The question to be answered is at which biaxial strain in the (001) plane the band gap of In2Ge2O7 (C2/m) reaches 1.972 eV, within 0.020 eV. It is answered by calculations with PBEsol in VASP. It is assumed that runs are possible at -1.5, 0, +1.5 and +3 % and at no other settings.

A starting value of 1.848 eV is obtained at +1.5 %. As the result lies too low and one run gives no direction, a second calculation is carried out at −1.5 %. It yields 2.110 eV. A straight-line estimate from the last two runs gives approximately +0.1 %. The nearest possible setting, 0 %, is taken, and a value of 1.986 eV results. The required value, 1.972 eV, is reproduced within the tolerance, and the search is concluded.